Which biaxial strain in its plane puts the film height of WMoO6 (single layer) where we want it

At what biaxial strain in its plane does WMoO6 (single layer) reach a film height of 6.27 Å, to within 0.01 Å? Calculations with HSE06 in VASP 6.6.1 can settle this. You can't pick an arbitrary value here. Runs are possible only at -0.8, 0, +0.8 and +1.6 %.

The run at −0.8 % is the starting point, and it yields 6.37 Å. Too high on the first try, and that try was already at one end of the range. So the remaining candidates all lie on one side, and the next run uses 0 %, giving 6.30 Å. The direction was right, but the change was too small. Going further, to +1.6 %, gives 6.20 Å. From the last two results, a straight line hits the target at roughly +0.48 %. The nearest setting, +0.8 %, gives 6.25 Å. Neither 0 % nor +0.8 % is within the tolerance, although the target of 6.27 Å sits between their results and no setting lies between them. The closest result belongs to +0.8 %: 6.25 Å. A linear estimate places the target at about +0.48 %.